Using CP2K with rev-vdW-DF2, the formation energy is calculated for one of 15 crystals that contain carbon after another, until one comes within 0.0800 eV/atom of 0.3455 eV/atom.

From earlier calculations, the candidates have the following values of volume per atom.

| candidate | structure | volume per atom (Å³) |
|---|---|---|
| TaSi4Ge2C3 | R3m | 14.342 |
| YRe2SiC | Cmcm | 15.496 |
| Nb2V2WC5 | R-3m | 10.207 |
| Zr2Ti2CN3 | R-3m | 10.983 |
| VMoC | P3m1 | 11.702 |
| TiSiC2 | R3m | 11.784 |
| Ti3InC | Pm-3m | 15.176 |
| Ta2Nb2WMoC3N3 | Cm | 10.543 |
| Hf2CN | R-3m | 11.862 |
| HfTaCN | P3m1 | 11.257 |
| CaCd2C3N6 | C2/m | 13.861 |
| SiSnC2 | P-6m2 | 17.645 |
| Hf2TaW2C5 | C2/m | 11.143 |
| Si6GeSn2C3 | Cm | 17.801 |
| Si3Sn4C | Pm | 23.044 |

In earlier results for crystals that contain carbon, the ones with a larger volume per atom mostly had a higher formation energy as well. This serves as a guide for the search. The search starts with Hf2TaW2C5, which gives -0.6193 eV/atom. Since the result is below the target, a crystal with a larger volume per atom comes next. YRe2SiC, at 15.496 Å³, gives -0.4600 eV/atom. That is too low, so the next candidate has a larger volume per atom: Si6GeSn2C3, with 17.801 Å³. It gives 0.3955 eV/atom. That matches 0.3455 eV/atom within the tolerance, so this crystal is the one sought, found after three runs.